Screening crystals that contain lanthanum for a target formation energy

Using PBEsol in Quantum ESPRESSO, the formation energy is calculated for candidates from 10 crystals that contain lanthanum in turn until one lies within 0.08 eV/atom of -2.54 eV/atom.

Known values of mean atomic mass for all candidates are listed here.

```
candidate,mean atomic mass (u)
La2CoPdSi4 (Amm2),69.4
La2AlBiO6 (Fm-3m),61.0
LaNbGe3 (P6_3/mmc),89.9
La2ScAlO6 (Fm-3m),44.6
La6In8ICl (I4/m),119.6
LaAl2BiO6 (P4_2/mcm),49.8
La2Zn3Ni2Pd2Ge3 (P-3m1),85.2
LiLaTe2O8 (I-4),44.1
K2La2Si3CO12 (Pm),32.2
La2SeO6 (C2/c),50.3
```

The choice is guided by earlier results for crystals that contain lanthanum: a higher formation energy is mostly found where the mean atomic mass is higher. LaAl2BiO6 is calculated first and gives -2.78 eV/atom. Below target. Next is La2AlBiO6, chosen for its higher mean atomic mass (61.0 u), with the result -2.50 eV/atom. This crystal meets the target, which ends the search.